## Search for the strain along [001] under uniaxial stress that sets the uniaxial stress of Sr2NiWO6 (I4/m)

Using r2SCAN in VASP 6.6.1, runs at several settings of the strain along [001] under uniaxial stress are made until the uniaxial stress of Sr2NiWO6 (I4/m) lies within 0.400 GPa of 3.226 GPa. The available settings are limited to -2, -1, +1 and +2 %.

The first run, at -1 %, gives -1.798 GPa.

Given that more stretching needs more tensile stress and that the present value is too low, the next run uses +2 %. Its result is 3.399 GPa.

With this result inside the tolerance, the search is complete after two runs.